Find, with rev-vdW-DF2 in VASP, the pressure that gives MgSnTeSe (P-6m2) a density of 4.117 g/cm³ within 0.010 g/cm³. Runs are possible only at 0, 0.5, 1 and 1.5 GPa.

Start at 1.5 GPa, which gives 4.252 g/cm³.

Pressure raises the density. With the value too high, the search moves to 0.5 GPa, which gives 4.123 g/cm³.

The target of 4.117 g/cm³ is met within the tolerance, and the search stops here.